**Which of the crystals of four elements has the band gap we want**

Finding which of the 15 crystals of four elements has a band gap of 1.017 eV, within 0.100 eV, meant calculating the candidates one after the other, which I did with optB88-vdW in SIESTA 5.4.2.

The table below lists the formation energy of each candidate, taken from earlier calculations.

```
candidate	structure	formation energy (eV/atom)
BaCaTi2O6	P4mm	-3.531
ZrNbSn2O6	Pmm2	-2.483
Ba2ZrSnO6	Fm-3m	-3.215
HfNbW4C6	P3m1	-0.201
GeBiSbSe4	Cm	-0.339
TaBi2SbF2	P-6m2	-0.736
Mg4SiPbO8	F-43m	-2.632
CoNi3Pt2Si6	P4mm	-0.378
Si3Ge4Pb2C	Cm	0.349
Rb2Pt3Se2S2	Cmmm	-0.812
Nb2W2Te7Se	Pm	-0.258
LiScH2F2	R3m	-2.135
MgZnHF3	Cmcm	-2.550
SiSnPb2Sb4	I-4	0.160
Ca3Ti2SnO9	P4/mmm	-3.107
```

Among crystals of four elements, a higher formation energy has mostly gone with a smaller band gap in earlier results, which helped decide which candidate to try.

The search began with Ca3Ti2SnO9, at 1.880 eV.

This was too high, which called for a higher formation energy. I chose MgZnHF3 at -2.550 eV/atom, and the result was 5.224 eV.

MgZnHF3 did not behave as the rule of thumb suggested and moved the result away from the target. Evidently the formation energy is not the whole story, and I kept going. Being too high, the result pointed to a crystal with a higher formation energy. That was Si3Ge4Pb2C, at 0.349 eV/atom, with a result of 0.000 eV.

The last two results, joined by a straight line, point to a formation energy of about -0.215 eV/atom. Among the remaining crystals HfNbW4C6 is closest, with -0.201 eV/atom, and it gave 0.000 eV.

Since the result was below the target, I moved to Rb2Pt3Se2S2, with a lower formation energy of -0.812 eV/atom, and got 0.994 eV.

That makes this crystal the one being looked for, and the search stops here.